What biaxial strain in the (001) plane puts the strain normal to the plane of Pt4Si3Ge (Cmc2_1) at -0.903 %? Within 0.100 % is good enough. We try settings one by one with r2SCAN in VASP. Runs are possible at -1, -0.5, +0.5 and +1 %. That's the full list.

We start at -0.5 %. That gives 0.464 %.
The last value was too high. We know a crystal that is stretched in a plane usually gets thinner across it. That tells us the side to search. +1 % is next, and it gives -0.936 %.
That is within the tolerance. We stop here.
If we interpolate between the runs, we'd hit exactly -0.903 % at about +0.965 %.